Screening of crystals of the CsCl type by bulk modulus

A search was made among 9 crystals of the CsCl type for a bulk modulus of 143.7 GPa, within 7.0 GPa, with each candidate calculated in turn using rev-vdW-DF2 in CP2K. For each candidate, the mean nearest-neighbour distance obtained in earlier calculations is listed in the table that follows.

| candidate | mean nearest-neighbour distance (Å) |
|---|---|
| ScAl | 2.916 |
| TaW | 2.794 |
| GaRu | 2.622 |
| ScCd | 3.048 |
| AlRu | 2.601 |
| ScCu | 2.803 |
| TiOs | 2.669 |
| HfRu | 2.798 |
| ScPt | 2.843 |

Earlier results for crystals of the CsCl type showed that those with a larger mean nearest-neighbour distance mostly had a lower bulk modulus, and this guided the choice of candidates.

1. The first calculation, for ScCd, yielded 70.7 GPa.
2. The value lay below the target, so the search moved to a smaller mean nearest-neighbour distance. For ScPt, with 2.843 Å, the calculation gave 145.2 GPa.

This crystal satisfied the requirement of 143.7 GPa, and the search closed after two runs.